Calculations with r2SCAN in the unnamed plane-wave code, one candidate at a time, are used to find which of 13 crystals that contain scandium has an electronic permittivity of 4.96, allowing 0.20. Each candidate's band gap has been calculated before, and those values are collected below.

| candidate | structure | band gap (eV) |
|---|---|---|
| Sc2Si2O7 | P2_1/m | 5.119 |
| YScIn2N4 | R-3m | 2.377 |
| Sc2GaN3 | Cmc2_1 | 1.417 |
| Sc3GaIn2N6 | R3 | 1.989 |
| Y2Sc2Ga2InN7 | Imm2 | 1.502 |
| Y2ScInN4 | Cm | 1.364 |
| Sc3AlGaInN6 | Cm | 1.707 |
| ScCuS2 | I-42d | 1.287 |
| YSc2In2N5 | Immm | 1.504 |
| YSc3AlN5 | R3m | 0.479 |
| ScN | P6_3/mmc | 0.809 |
| ScAl2N3 | P6_3mc | 3.600 |
| Sc2AlInO6 | R3 | 4.535 |

Among crystals that contain scandium, the band gap and the electronic permittivity tend to move in opposite directions in earlier results, so a larger band gap points to a lower electronic permittivity. This helps decide where to look.

The first candidate is Sc2GaN3, and its electronic permittivity comes out at 6.49.

The value lies above the target. A larger band gap is needed, and YScIn2N4, with 2.377 eV, gives 8.04.

Against expectation, YScIn2N4 takes the value away from the target. The band gap alone cannot decide the matter, and the search goes on. Since the value is above the target, the search moves to a crystal with a larger band gap, namely Sc2AlInO6 (4.535 eV), which gives 4.09.

Following a straight line through the last two points leads to a band gap of about 4.060 eV. The best match left is ScAl2N3, with 3.600 eV, and the calculation returns 5.06.

The result sits close enough to the target to settle the matter, and the search ends with this crystal after four runs.